Task: among 10 films with (11-20) faces, find one with a surface energy of 0.49 J/m² ± 0.07 J/m². Candidates are calculated one by one with MACE-MPA-0 in MACE.

Values of mean nearest-neighbour distance for the candidates are known from earlier calculations and are given in the following table.

```
candidate           crystal structure    film  mean nearest-neighbour distance (Å)
YAl2InN4(11-20)                  P3m1   5.1 Å                                1.933
TaRu(11-20)                      R-3m   7.3 Å                                2.623
MgZn2P2(11-20)                  P-3m1   7.8 Å                                2.464
CuBi(11-20)                 NiAs type   4.4 Å                                2.624
Zr2HfS6(11-20)                  P-3m1   7.0 Å                                2.476
NbSi2C3(11-20)                   P3m1   4.7 Å                                1.878
Sr2N(11-20)                      R-3m   9.5 Å                                2.430
Al2In3As2P3(11-20)                R3m   4.1 Å                                2.436
AlInO3(11-20)                     R3m  11.5 Å                                1.912
CdPbTeS(11-20)                    R3m   6.3 Å                                2.693
```

The selection was guided by earlier results for films with (11-20) faces, according to which those with a larger mean nearest-neighbour distance mostly have a lower surface energy.

1. First run, MgZn2P2(11-20): surface energy 0.69 J/m².
2. Since the result is too high, TaRu(11-20) follows, its mean nearest-neighbour distance being larger at 2.623 Å. It gives 2.28 J/m².
3. TaRu(11-20) does not follow the rule of thumb: its result moved away from the target. Factors besides the mean nearest-neighbour distance matter. Search continued. To bring the value down, CdPbTeS(11-20) is calculated (mean nearest-neighbour distance 2.693 Å, larger): 0.16 J/m².
4. The target corresponds, by a straight line through the two latest results, to a mean nearest-neighbour distance of about 2.682 Å. CuBi(11-20) is closest at 2.624 Å. It gives 0.51 J/m².

With this result the search ends, since this crystal is the one being looked for.